Which of 11 crystals of space group Pm-3m has a Young's modulus of 58.8 GPa, within 8.0 GPa? Candidates are calculated one at a time with PBE in CP2K.

Mean nearest-neighbour distances for each candidate, from earlier calculations:

| candidate | mean nearest-neighbour distance (Å) |
|---|---|
| Sc3AlC | 2.44 |
| TaMo3C4 | 2.20 |
| Sc3AlSi | 2.69 |
| Ca3PN | 2.56 |
| Pb4Se3S | 3.10 |
| CaB6 | 1.87 |
| Li4BrCl3 | 2.63 |
| TiGa3N4 | 2.16 |
| Ge | 2.72 |
| Sc3AlGe | 2.72 |
| Pb4SeS3 | 3.03 |

Guiding the choice: in earlier results for crystals of space group Pm-3m, those with a larger mean nearest-neighbour distance mostly had a lower Young's modulus.

Sc3AlC is calculated first and gives 197.5 GPa. Too high. Next is Ge, which has a larger mean nearest-neighbour distance (2.72 Å), giving 61.1 GPa. Close enough to 58.8 GPa. This crystal is the one, found after two runs.